The question is which strain along [001] under uniaxial stress gives Fe (bcc) a transverse strain of -0.795 %, within a tolerance of 0.080 %. Each step is a calculation with PBEsol, carried out in Quantum ESPRESSO. Because runs can only be performed at -2.4, -1.2, +1.2 and +2.4 %, the question comes down to choosing among these settings.

The search begins at -2.4 %, where the result is 0.906 %.

It is known that a crystal that is stretched in one direction usually shrinks across it. Since the value found so far is too high, the search shifts accordingly to +1.2 %, where the result is -0.404 %.

A linear estimate from the last two runs points to roughly +2.3 %, so the next run uses the nearest available setting, +2.4 %, and yields -0.782 %.

This is within the tolerance of the target value, so no further runs are needed.